The aim is to determine the pressure for which HfTi3Se8 (C2/m) attains a change in volume per atom of −3.30 %, within a tolerance of 0.10 %. The calculations are carried out in UPET with PET-MAD-S 1.6. Calculations are available only at the following settings: 0.5, 1, 1.5 and 2 GPa.

The first run, at 1 GPa, gives −1.82 %. This is above the target. Since a single run does not show which direction to take, a second run is made at 2 GPa. It gives −3.28 %. The deviation from the target is within the tolerance, and the search stops here.